Density of TiNbCrN3 (P-3m1) as a function of strain along [0001] under uniaxial stress

For TiNbCrN3 (P-3m1), the strain along [0001] under uniaxial stress is to be found at which the density equals 6.87 g/cm³ to within 0.01 g/cm³. The question is answered by calculations with PBEsol, using VASP 6.6.1. No settings other than 0, +1.2, +2.4 and +3.6 % were considered in the calculations.

The first run, at 0 %, gives 6.90 g/cm³. The next run used +2.4 %, which gave 6.85 g/cm³. This setting was chosen on the side indicated by physics, since stretching a crystal usually lowers its density and the preceding value was too high. A straight line through the last two runs reaches the target at about +1.4 %. The nearest available setting is +1.2 %, which gives 6.87 g/cm³. The target 6.87 g/cm³ is thereby reached within the tolerance, and no further runs were made.